BaSrMgReO6 (F-43m): setting the volume per atom by strain along [001] under uniaxial stress

This brief seeks the strain along [001] under uniaxial stress that brings the volume per atom of BaSrMgReO6 (F-43m) to 13.13 Å³ within 0.01 Å³, using PET-OMat-S in UPET. The available settings are limited to -1.5, -0.75, 0, +0.75 and +1.5 %.

At -0.75 %, the first result is 13.16 Å³. -1.5 % is chosen next because the value is too high and stretching a crystal usually gives it more volume. It gives 13.13 Å³. The result is close enough to the target, and no further runs are needed.